Which pressure gives C (diamond) a lattice parameter a of 3.546 Å, within 0.001 Å? Runs with r2SCAN in VASP are used to find it. Runs are available only at 0, 2, 4 and 6 GPa.

The search starts at 0 GPa. The result is 3.561 Å. The last result was too high. The next setting was chosen on the side indicated by a known effect. That effect is that pressure usually shortens the lattice parameters. With 2 GPa, the value is 3.556 Å.

The last two runs, joined by a straight line, point to about 6.0 GPa. The next run is at 6 GPa, the nearest setting. It gives 3.546 Å. This value lies close enough to the target of 3.546 Å. The search is complete.

Below is a table of all runs from this description, listed in order of execution.

| pressure (GPa) | a (Å) |
|---|---|
| 0 | 3.561 |
| 2 | 3.556 |
| 6 | 3.546 |